We look for the pressure at which HgPbTeSe (P4/mmm) has a density of 9.37 g/cm³, within 0.04 g/cm³, and run PBEsol calculations in VASP to find it. We pick the answer from 0, 2, 4 and 6 GPa, because those are the only settings we can run.

Starting at 0 GPa, we obtain 9.02 g/cm³. So far the result is too low. We know that pressure raises the density, so the next run uses 4 GPa and gives 9.64 g/cm³.

From the last two runs, a linear estimate gives about 2.3 GPa. The nearest setting we can use is 2 GPa, and it gives 9.35 g/cm³. The result falls within the tolerance, and we stop after three runs.